Reaching a chosen mean nearest-neighbour distance in ZrN (rock salt) by adjusting the pressure

We determine the pressure at which the mean nearest-neighbour distance of ZrN (rock salt) reaches 2.270 Å within 0.001 Å, using PBEsol calculations in Quantum ESPRESSO 7.5. Runs are available at 0, 2.5, 5 and 7.5 GPa and at no intermediate values.

At 7.5 GPa, the initial calculation yields 2.257 Å. Because pressure usually brings the atoms closer together, a result that is too low points to 5 GPa as the next setting. This run gives 2.263 Å. The linear estimate from the last two runs is about 2.1 GPa. At 2.5 GPa, nearest to it, the result is 2.270 Å. This value is within the tolerance, and the search stops here after three runs.